# Search over pressure for a target lattice parameter a in Si2N2O (Cmc2_1)

This section determines the pressure required for Si2N2O (Cmc2_1) to reach a lattice parameter a of 8.80 Å within 0.02 Å. All runs were performed in VASP at the SCAN level. Calculations are available only at 0, 4, 8 and 16 GPa.

At 0 GPa, the first calculation yielded 8.87 Å. Because pressure usually shortens the lattice parameters, a result that is too high indicates on which side the next setting lies. 8 GPa was therefore run, giving 8.72 Å. A linear estimate from the last two results places the target near 3.7 GPa. The closest available setting is 4 GPa, which gave 8.80 Å. This lies within the tolerance, and the search was completed.